Among 12 crystals that contain bismuth, I looked for one with a formation energy of -1.55 eV/atom (within 0.06 eV/atom), calculating candidates one by one with r2SCAN+D4 in the unnamed plane-wave code. From earlier calculations, the volume per atom is already available for all candidates:

| candidate | structure | volume per atom (Å³) |
|---|---|---|
| Al2GaBiAs2 | P3m1 | 25.457 |
| BiSbAs2O8 | Pm | 14.566 |
| BiSbP2O8 | Pm | 13.372 |
| Bi2SI2O | P-4m2 | 27.632 |
| Al2InBi2As | Cm | 30.253 |
| BiSbSe3 | Pnma | 28.267 |
| SrBi2O6 | P-31m | 15.843 |
| Bi2SCl2O | P-4m2 | 21.741 |
| Bi3SbTe3Se3 | R3m | 31.567 |
| AlGaBi2 | I-42d | 31.785 |
| Ag2Bi2SeS3 | R-3m | 22.620 |
| Ga4CdBi4S | R3m | 30.343 |

For crystals that contain bismuth, previous results indicate that the volume per atom and the formation energy tend to rise together: where the volume per atom is larger, the formation energy is mostly higher as well. This informs the order of candidates. The calculation for Bi2SI2O, the first candidate, gives -0.72 eV/atom. Since the result is above the target, I chose a crystal with a smaller volume per atom, namely Bi2SCl2O (21.741 Å³), which gave -0.93 eV/atom. That is too high, so the next candidate should have a smaller volume per atom: SrBi2O6, at 15.843 Å³. It gave -1.54 eV/atom. The result agrees with -1.55 eV/atom, which identifies this crystal as the one sought.